The strain along [001] under uniaxial stress at which Ba2TiSnO6 (Amm2) attains a chosen volume per atom

For Ba2TiSnO6 (Amm2), we searched for the strain along [001] under uniaxial stress that brings the volume per atom to 13.712 Å³, allowing a deviation of 0.010 Å³, using PBEsol+U as implemented in SIESTA. Runs are available at 0, +0.8, +1.6 and +2.4 % and at no other settings.

A first run at 0 % returns 13.570 Å³. The value so far is too low. Since stretching a crystal usually gives it more volume, the next run moved to +0.8 %, which gave 13.643 Å³. From a straight line through the last pair of results, the target should be reached near +1.56 %. The nearest setting available to us is +1.6 %, and it yields 13.715 Å³. That result lies within the tolerance, and no further runs were needed. The search took three runs in total.